# Finding a crystal with a chosen elastic constant C12 among crystals that contain zinc

The question is which of 11 crystals that contain zinc has an elastic constant C12 of 106.35 GPa, within 4.00 GPa. The elastic constant C12 is calculated with MACE-MPA-0 in MACE 0.3.16, one candidate at a time.

Here are the mean nearest-neighbour distances of the candidates, taken from calculations done before:

```
candidate   structure  mean nearest-neighbour distance (Å)
ZnSn2PbO6          R3                                2.126
ZrZn4As2P2     P4/mmm                                2.492
ZnCdTe2         I-42d                                2.738
Zn2SeS          P-4m2                                2.404
Ca2ZnO3         P-3m1                                2.312
Zn3FeNi3Ge       P4mm                                2.520
ZnPbSeS          P3m1                                2.544
ZnSiN2           P3m1                                1.795
Zn2AgBO4        I-42m                                1.738
Ti4ZnPbC2       P-6m2                                2.334
Cs2Zn3SeN2     P6/mmm                                2.459
```

A rule of thumb from earlier work on crystals that contain zinc: where the mean nearest-neighbour distance is larger, the elastic constant C12 is mostly lower. This guides the choice here.

For Zn2AgBO4, the first one tried, the elastic constant C12 is 142.96 GPa.

That is too high, so the next candidate should have a larger mean nearest-neighbour distance: ZnSn2PbO6, with 2.126 Å. It gives 114.11 GPa.

A linear estimate from the last two results suggests a mean nearest-neighbour distance of about 2.230 Å. Among those left, Ca2ZnO3 is closest with 2.312 Å. Its result is 102.91 GPa.

So this crystal is the one, found after three runs.